### Crystals that contain phosphorus: picking one by its Young's modulus

We have 12 crystals that contain phosphorus and want one whose Young's modulus is 24 GPa, give or take 4 GPa. We calculate the Young's modulus for one candidate after another with MACE-MPA-0 in MACE 0.3.16.

The table below collects the volume per atom of each candidate, as earlier calculations give it.

| candidate | structure | volume per atom (Å³) |
|---|---|---|
| Al3Ga2As4P | Imm2 | 22.950 |
| Al2In3As4P | R3m | 26.336 |
| Hg3Sb2P4 | P-43m | 26.597 |
| Ga3CuP2S2 | P-4m2 | 20.088 |
| TaNb3AsP3 | Pmm2 | 16.002 |
| In2BAsP2 | I-4m2 | 21.668 |
| AlGaSbP | P222_1 | 24.882 |
| Al5P3N2 | Imm2 | 15.838 |
| Li4MgP2 | R-3m | 19.274 |
| NbPO5 | P4/nmm | 12.814 |
| Al2Ga2Sb3P | Amm2 | 27.339 |
| Al2Ga5As5P2 | R3m | 22.774 |

Here the volume per atom helps us. For crystals that contain phosphorus, earlier results show that a larger volume per atom mostly means a lower Young's modulus, so we pick candidates accordingly. Our first calculation, for In2BAsP2, gives a Young's modulus of 46 GPa. Too high. We move to a larger volume per atom and take Al3Ga2As4P, whose volume per atom is 22.950 Å³. It gives 95 GPa. For Al3Ga2As4P, the value drifts away from the target, which tells us volume per atom is not the only thing that counts. We carry on with the search. Since we're above the target, we try Hg3Sb2P4, with its larger volume per atom of 26.597 Å³. It gives 26 GPa. This crystal fits 24 GPa, and the search ends here after three runs.